The aim is to identify the pressure for which the band gap of Sc3AlGa2N6 (Cm) equals 1.92 eV to within 0.02 eV. This is addressed by calculations with VASP 6.6.1 at the PBEsol level. The crystal structures were relaxed beforehand with r2SCAN. The set of settings for which runs are possible is limited to 0, 4, 8, 12 and 16 GPa.

At 16 GPa, a value of 1.74 eV is obtained. With the first run placed at the extreme setting and its value too low, all remaining candidates lay on one side. Of these, 12 GPa was calculated next and yielded 1.83 eV. A straight line through the last two results reaches the target at about 8.0 GPa. The nearest available setting, 8 GPa, gives 1.92 eV. This is within the tolerance of the target, 1.92 eV, and the search was ended after three runs.

All runs described above are listed in the following table in the order in which they were performed.

```
pressure (GPa),band gap (eV)
16,1.74
12,1.83
8,1.92
```